### Search over strain along [0001] under uniaxial stress for a target band gap in ZnS (wurtzite)

To find the strain along [0001] under uniaxial stress at which the band gap of ZnS (wurtzite) comes to 3.78 eV within 0.01 eV, we ran GLLB-SC calculations in GPAW 26.7.0. The crystal structures had been relaxed with PBEsol before these calculations. Calculations could be set up at 0, +0.8, +1.6 and +2.4 % and at no other settings.

A first run was made at +1.6 % and gave 3.71 eV. The value fell short of the target. To find the direction, we added a run at +2.4 % and obtained 3.63 eV. The last two runs, joined by a straight line, pointed to about +0.90 %. The next run was at +0.8 %, the nearest available setting, and gave 3.78 eV. This was close enough to 3.78 eV, which ended the search after three runs.